**Which strain along [001] under uniaxial stress yields the wanted band gap in BiSbO4 (Cmmm)**

The goal is the strain along [001] under uniaxial stress at which BiSbO4 (Cmmm) has a band gap of 1.93 eV, to within 0.01 eV. Each run uses GLLB-SC in GPAW 26.7.0. The structures were relaxed beforehand with PBE. Runs are possible only at 0, +0.8, +1.6 and +2.4 %.

The first run, at 0 %, gives 2.01 eV. The value from the first run is too high. That run used an extreme setting, so every remaining setting lies on one side. We try +1.6 % next and get 1.86 eV. The linear estimate from the last two runs is about +0.85 %. We take +0.8 %, the nearest available, and obtain 1.93 eV. The target is 1.93 eV, and this result lies within the tolerance. We stop here.